For VBrO (single layer), find the biaxial strain in its plane that gives a work function of 4.92 eV, within 0.01 eV. Method BLYP, program VASP. Geometries come from an earlier relaxation with r2SCAN. The settings are limited to -0.75, 0, +0.75 and +1.5 %.

Beginning at 0 %: 4.88 eV. The value is below target. One run does not show which way to go, so −0.75 % is tried next, giving 4.84 eV.

A straight line through the last two results points to about +0.75 %. +0.75 % is the nearest setting and gives 4.92 eV. That meets the target of 4.92 eV within tolerance after three runs. Search complete.